Setting the strain normal to the plane of Ru6SiGe2 (P-6) with the biaxial strain in the (0001) plane: a worked example

We want the strain normal to the plane of Ru6SiGe2 (P-6) to equal -0.64 %, within 0.10 %. The setting we vary is the biaxial strain in the (0001) plane. Each run is an LDA calculation in SIESTA. Keep in mind that only a few settings are available. They are -1, -0.5, +0.5 and +1 %.

We begin at -0.5 %. The first run gives 0.46 %.

The current value is too high. Here the physics helps, since a crystal that is stretched in a plane usually gets thinner across it. The next setting is therefore +1 %. It gives -0.94 %.

From the last two runs, a linear estimate gives about +0.68 %. The nearest available setting is +0.5 %. It yields -0.46 %.

Between +0.5 % and +1 % there are no more settings to try. The target of -0.64 % sits between their two results. Both results fall outside the tolerance. We report +0.5 % as the closest, with -0.46 %. A straight line through both results meets the target near +0.69 %.